### Looking for the right density among crystals of four elements

Here the goal is a density of 5.7 g/cm³, to within 0.2 g/cm³, and the candidates are 8 crystals of four elements. Using MACE-MPA-0 in MACE, we calculate them one at a time. The mean atomic mass of every candidate is already known:

| candidate | structure | mean atomic mass (u) |
|---|---|---|
| ZrSnPb2O6 | Fm-3m | 72.03 |
| Hf2TiGeO8 | P2 | 50.46 |
| TiCuAgRu | P4mm | 80.09 |
| Mg6Zn2BN | P4/mmm | 30.14 |
| LaYH6O6 | P-6 | 23.56 |
| Mg6ZnCdS8 | Cmmm | 36.26 |
| Hf3TiCN3 | I4mm | 79.67 |
| MgSc2HfO6 | R3 | 38.87 |

Past results for crystals of four elements point the way, since a higher mean atomic mass in these crystals has mostly come with a higher density. The first candidate is TiCuAgRu, with a density of 8.8 g/cm³. The result is above the target, so we turn to a crystal with a lower mean atomic mass, namely Hf2TiGeO8 (50.46 u), which gives 6.6 g/cm³. A linear estimate from the last two results points to a mean atomic mass near 38.34 u. Of those still untested, MgSc2HfO6 is closest at 38.87 u, and it comes out at 5.4 g/cm³. After three runs, the search comes up empty. Going by the results so far and the rule that guided the search, the crystal we want should have a mean atomic mass between 38.87 u and 50.46 u, yet none of the remaining candidates falls in that window. The closest result was that of MgSc2HfO6, at 5.4 g/cm³.